### How to search crystals that contain phosphorus for a target transverse speed of sound

The task is to pick, from 10 crystals that contain phosphorus, a crystal whose transverse speed of sound is 4.89 km/s, give or take 0.08 km/s. Each candidate is calculated in turn with LAK, using VASP.

We already know the mean atomic mass of every candidate. It is shown in the table below.

| candidate | structure | mean atomic mass (u) |
|---|---|---|
| GaAlP2 | P-4m2 | 40 |
| InP | wurtzite | 73 |
| GaP | zinc blende | 50 |
| GaP | wurtzite | 50 |
| BP | zinc blende | 21 |
| AlP | zinc blende | 29 |
| Al4As3P | P-43m | 45 |
| InP | zinc blende | 73 |
| Al3As2P | I-4m2 | 44 |
| LaP | rock salt | 85 |

Earlier results for crystals that contain phosphorus show that those with a higher mean atomic mass mostly have a lower transverse speed of sound. We can use this to guide our choice among the candidates. Our first choice is GaAlP2, and the calculation gives 4.34 km/s. Too low. So the next pick has a lower mean atomic mass. AlP, with 29 u, gives 4.94 km/s. We can stop here: this crystal meets the target of 4.89 km/s.